Calculations with revM06 (VASP 6.6.1) were used to establish which biaxial strain in the (001) plane brings the band gap of Zr3TiO8 (I-42m) to 7.46 eV, with a tolerance of 0.01 eV. Prior to computing the properties, each structure was relaxed with HSE06. Runs are restricted to -0.8, 0, +0.8 and +1.6 %.

A value of 7.39 eV is obtained in the first run, at 0 %. This is below the target, and since a single run does not show which direction to take, a second run follows at +1.6 %, giving 7.23 eV.

A linear estimate from the last two points puts the target near -0.70 %, so the next run is at -0.8 %, the closest available setting. It yields 7.46 eV. Since this is within the tolerance, no further runs are needed, and the search is complete after three runs.